Adjustment of share of O replaced by Ge to reach a chosen distance to the site's neighbours for SnO2 (rutile)

The aim is to find the share of O replaced by Ge that brings the distance to the site's neighbours of SnO2 (rutile) to 2.0809 Å within 0.0200 Å, using PBEsol calculations performed in VASP 6.6.1. The available runs are restricted to the settings 0, 6.25, 12.5 and 25 %.

A first calculation at 25 % gives 2.5487 Å. Because the initial run was made at the extreme setting and its value was too high, the search could continue in one direction only. At 12.5 % the value is 2.5402 Å.

The last change went the right way but fell short, so the next run is made further on, at 0 %. It gives 2.0710 Å. This meets the target within the tolerance, and the search is concluded.

Listed in chronological order, the runs were as follows.

\begin{tabular}{lr}
\hline
share replaced (\%) & mean distance to neighbours (Å) \\
\hline
25 & 2.5487 \\
12.5 & 2.5402 \\
0 & 2.0710 \\
\hline
\end{tabular}